There are 10 crystals of space group R-3m that contain oxygen to choose from. We want a Young's modulus of 49.8 GPa, with a tolerance of 7.0 GPa. The unnamed code computes one candidate at a time with PBEsol.

From earlier calculations we have the following volumes per atom.

| candidate | volume per atom (Å³) |
|---|---|
| LaLu3Zr4O14 | 12.970 |
| CaHgO2 | 16.991 |
| Ca2AuBrO2 | 19.363 |
| Zn2GaIn3O8 | 12.107 |
| ScAuO2 | 13.539 |
| LiTiO2 | 8.839 |
| MoGeO2 | 11.681 |
| LiAlO2 | 8.042 |
| Cs2Ge2O3 | 23.207 |
| LaAgO2 | 18.936 |

Earlier results for crystals of space group R-3m that contain oxygen show a pattern. Those with a larger volume per atom mostly have a lower Young's modulus. This guides the choice. ScAuO2 is calculated first. Its Young's modulus is 120.4 GPa. The value is too high. We choose CaHgO2, whose volume per atom is larger, at 16.991 Å³. It returns 51.0 GPa. This matches the target of 49.8 GPa. The crystal sought is found after two runs.